## Searching crystals of space group I4/mmm that contain niobium for a crystal with a chosen longitudinal speed of sound

The task is to pick out, among 10 crystals of space group I4/mmm that contain niobium, one with a longitudinal speed of sound of 3.4 km/s, within 0.2 km/s. Each candidate is calculated in turn with PET-MAD-S 1.6 in UPET 0.3.1. The table below gathers the volume per atom of each candidate, taken from earlier calculations.

| candidate | volume per atom (Å³) |
|---|---|
| Ti2Nb2CN3 | 10.373 |
| Hf3Nb2C5 | 11.891 |
| Ta3Nb2 | 18.185 |
| Nb7V | 17.662 |
| Ti2Nb2C3N | 10.648 |
| NbGe2 | 16.212 |
| Ti2NbN3 | 9.976 |
| Hf4NbN5 | 11.492 |
| Ti2NbCN2 | 10.192 |
| Nb2V3C5 | 10.056 |

Past results for crystals of space group I4/mmm that contain niobium suggest that a larger volume per atom mostly comes with a lower longitudinal speed of sound. The search leans on that tendency when picking candidates.

1. The calculation begins with Ti2NbCN2 and returns 8.7 km/s.
2. The value lies above the target. A larger volume per atom is needed, and Ta3Nb2, with 18.185 Å³, gives 3.4 km/s.

The result sits close enough to the target to settle the matter, and the search ends with this crystal after two runs.